Problem: find one of 10 crystals of space group P3m1 with a band gap of 1.87 eV, allowing 0.02 eV. Calculations use LDA in FLEUR, one candidate at a time. The crystal structures were relaxed beforehand with PBE.

Each candidate's mean atomic mass, known in advance, is given below.

```
candidate,mean atomic mass (u)
GaBPN,31
Si6GePb,56
Mg2PI,52
GaInAsN,68
Al3SbAs2,59
Li3LaSbP,52
MgCd3Te2Se2,97
In3SbAs2,103
Ga3SbAs2,80
NiPtSi,94
```

In earlier results for crystals of space group P3m1, crystals with a higher mean atomic mass mostly have a smaller band gap. This rule, which applies to crystals of space group P3m1, directs the search.

1. Start with GaInAsN. The result is 0.00 eV.
2. The result falls short of the target. We therefore choose Mg2PI, whose mean atomic mass is lower (52 u), and obtain 1.86 eV.

The condition is satisfied, and the search is complete after two runs.